We ask at which biaxial strain in the (010) plane the mean nearest-neighbour distance of LaMnSi2 (Cmcm) reaches 2.532 Å, within 0.003 Å. We answer this with PBEsol calculations in the unnamed plane-wave code. Calculations are available only at -2, -1, 0, +1 and +2 %.

We start at 0 %. This gives 2.538 Å.
The current result is too high. It is known that stretching a crystal usually moves its atoms apart. This points to -2 %, which yields 2.513 Å.
The values at -2 % and 0 % lie on either side of the target. A run at -1 % in between yields 2.525 Å.
Between -1 % and 0 %, two neighbouring settings, the result passes the target of 2.532 Å. Both results lie outside the tolerance. With 2.538 Å, 0 % is the closer of the two. The target would be reached at roughly -0.5 % on a straight line.

The following table records each run in the sequence in which it was carried out.

<table>
<tr><th>strain (%)</th><th>mean nearest-neighbour distance (Å)</th></tr>
<tr><td>0</td><td>2.538</td></tr>
<tr><td>-2</td><td>2.513</td></tr>
<tr><td>-1</td><td>2.525</td></tr>
</table>